Adjusting the biaxial strain in the (0001) plane to reach a wanted mean nearest-neighbour distance in BiTe (P-3m1)

The mean nearest-neighbour distance of BiTe (P-3m1) depends on the biaxial strain in the (0001) plane. We look for the biaxial strain in the (0001) plane at which it equals 3.1196 Å, within 0.0010 Å. All runs use PBE+D3(BJ) in CP2K. Runs are possible only at the settings 0, +0.8, +1.6 and +2.4 %.

We begin at +1.6 %. The result is 3.1354 Å. Physics helps here: stretching a crystal usually moves its atoms apart. The current value is too high. So we move to +0.8 %. Its result is 3.1275 Å. A linear estimate from the last two runs gives about 0.00 %. The nearest setting we can use is 0 %. There the value is 3.1196 Å. The value matches the target within the tolerance. The search is complete after three runs.